The share of Bi replaced by Sb is to be found at which MgBi2O6 (P4_2/mnm) has a transverse speed of sound of 4.013 km/s, within 0.060 km/s. Calculations are done with SevenNet-l3i5 in SevenNet. No settings other than 25, 50, 75 and 100 % are available for runs.

First, 50 % is tried, giving 3.175 km/s. This lies below the target. For a second point, the run at 75 % gives 3.538 km/s. The last change moved toward the target without reaching it. At 100 %, further along, 4.013 km/s is obtained. With this, the target of 4.013 km/s is matched within the tolerance. The search ends here.